The goal is a volume per atom of 11.82 Å³ for V2GaN (P6_3/mmc), give or take 0.01 Å³. The question is what strain along [0001] under uniaxial stress gets there. We use PBE calculations in Quantum ESPRESSO to find out. Runs were possible at a fixed set of settings only. These were -2, -1, 0, +1 and +2 %.

A first calculation at 0 % gives 11.77 Å³.

The search tries +1 % next and gets 11.80 Å³. The reason for this choice is simple. The value was too low, and stretching a crystal usually gives it more volume.

A linear estimate puts the target at roughly +1.7 %. We try +2 %, the nearest setting, and get 11.83 Å³.

The value is within the tolerance. No further runs are needed.